Screening crystals of space group P-3m1 for a target volume per atom

Among 8 crystals of space group P-3m1, I look for one whose volume per atom is 18.85 Å³ within 0.70 Å³. Each candidate gets its own PBE calculation in VASP 6.6.1. Below, each candidate is listed with its mean atomic mass, which I already have.

| candidate | mean atomic mass (u) |
|---|---|
| Na2Pd | 50.80 |
| Al3Ni2Pd | 50.79 |
| Al6N | 25.13 |
| LiTaO2 | 54.97 |
| AlCu5 | 57.45 |
| Nd2ScCl2 | 80.87 |
| Sn5H | 99.09 |
| Si4O | 25.67 |

For crystals of space group P-3m1, earlier results link a higher mean atomic mass to a larger volume per atom in most cases. I pick candidates with this in mind.

1. For Sn5H, the first candidate, the volume per atom comes out as 33.86 Å³.
2. Above the target. A crystal with a lower mean atomic mass comes next, LiTaO2 with 54.97 u, giving 9.83 Å³.
3. Below the target. A crystal with a higher mean atomic mass comes next, Nd2ScCl2 with 80.87 u, giving 29.83 Å³.
4. Too high, so I move to a lower mean atomic mass and pick AlCu5 (57.45 u). The result is 12.60 Å³.

I did not find a suitable crystal. Based on the results and the guiding rule, the target of 18.85 Å³ calls for a mean atomic mass between 57.45 u and 80.87 u, and the candidates not yet computed all lie outside that range. Over four runs, the closest result was for AlCu5, with 12.60 Å³.